The task is to find, among 12 crystals of space group R3m that contain nitrogen, one with a formation energy of −1.0242 eV/atom within 0.0500 eV/atom. The formation energy is calculated with PBE in the unnamed code, candidate by candidate. Earlier calculations give the following volume per atom for the candidates:

| candidate | volume per atom (Å³) |
|---|---|
| ZrTi4V2N7 | 9.68 |
| In2PN | 21.00 |
| Ga2In3N5 | 14.33 |
| ZnCuIN | 18.01 |
| MgSnN2 | 14.48 |
| GeSn2N4 | 12.54 |
| ZnGeN2 | 11.96 |
| HfVCN | 10.54 |
| Al2PN | 15.30 |
| Ga2AsN | 17.38 |
| Ga2PN | 16.15 |
| TiNb4CN4 | 10.69 |

For crystals of space group R3m that contain nitrogen, earlier results link a larger volume per atom mostly to a higher formation energy. The next candidate is chosen accordingly. The first candidate is GeSn2N4, with a formation energy of 0.2745 eV/atom. This is too high, so next is a crystal with a smaller volume per atom: ZrTi4V2N7, with 9.68 Å³. It gives −1.4674 eV/atom. A straight line through the last two results meets the target at a volume per atom of about 10.41 Å³, so we calculate HfVCN, the nearest remaining at 10.54 Å³, and get −0.9891 eV/atom. This is the crystal that was looked for, and the search ends.